The question was which strain along [010] under uniaxial stress brings the transverse strain of Ge2N2O (Cmc2_1) to 0.11 %, give or take 0.03 %. I answered it with r2SCAN runs in the unnamed code. Keep in mind that the settings are limited to -2, -1, +1 and +2 %.

The starting point was +2 %, which gave −0.33 %. We are too low at this point. It is known that a crystal that is stretched in one direction usually shrinks across it. That points to +1 %, which gives −0.14 %. A straight line through the two latest results hits the target near −0.3 %. The nearest setting is −1 %, and there the result was 0.12 %. This lies within the tolerance of the target. The search took three runs.